The question is at which strain along [100] under uniaxial stress the volume per atom of YAlGaN3 (Cm) reaches 13.201 Å³, within 0.009 Å³. We answer it with PBE calculations in VASP. The available runs are at -1.5, 0, +1.5 and +3 % only.

At −1.5 % the result is 13.021 Å³. We are too low at the moment. We know that stretching a crystal usually gives it more volume. That points to 0 %, which gives 13.082 Å³.

The linear estimate from the last two runs is about +2.9 %. The nearest setting we can use is +3 %: 13.204 Å³. That lands within the tolerance around the target 13.201 Å³, and we stop.